**Which biaxial strain in the (0001) plane gives the wanted minimum direct gap for LiNbO2 (P6_3/mmc)**

Question: at which biaxial strain in the (0001) plane does the minimum direct gap of LiNbO2 (P6_3/mmc) come to 2.412 eV, within 0.005 eV? I answer it with HSE06@PBE calculations in GPAW. Before computing the values, I relaxed the structures with PBE. My choice is limited to -0.5, 0, +0.5 and +1 %.

The first run, at 0 %, gives 2.371 eV. Below the target. To find the direction, I add a run at +0.5 %. It gives 2.335 eV.

A straight line through the last two runs reaches the target at about −0.57 %. The nearest setting available is −0.5 %, which gives 2.409 eV. That is within the tolerance, so I stop here.

Below are all runs, in the order in which I ran them.

| strain (%) | minimum direct gap (eV) |
|---|---|
| 0 | 2.371 |
| 0.5 | 2.335 |
| −0.5 | 2.409 |